### Looking through crystals of space group P6_3/mmc for the right longitudinal speed of sound

Here the task was to find, among 13 crystals of space group P6_3/mmc, a crystal with a longitudinal speed of sound of 7.2 km/s (tolerance 0.2 km/s). We worked through them one by one with PBEsol calculations in VASP.

From earlier calculations we already had the mean nearest-neighbour distance of each candidate, listed below.

| candidate | mean nearest-neighbour distance (Å) |
|---|---|
| BaLiBi | 3.1295 |
| LuAl3C3 | 2.0807 |
| BaLiP | 2.8390 |
| LiGaC | 2.1929 |
| Na2Pt | 2.8759 |
| WB2 | 1.9332 |
| Nb2Al3Ni | 2.5490 |
| Pd | 2.7355 |
| KNa2 | 3.8694 |
| Cu | 2.5218 |
| Zr2RuB | 2.4745 |
| V2InN | 2.2164 |
| SrMg2 | 3.3211 |

The choice was guided by earlier results for crystals of space group P6_3/mmc, where those with a larger mean nearest-neighbour distance mostly had a lower longitudinal speed of sound. First up was Na2Pt. Its longitudinal speed of sound was 2.7 km/s. Since the result was below the target, we moved to a smaller mean nearest-neighbour distance and took WB2 (1.9332 Å), which gave 7.2 km/s. That matched 7.2 km/s, which made this the crystal we had been after.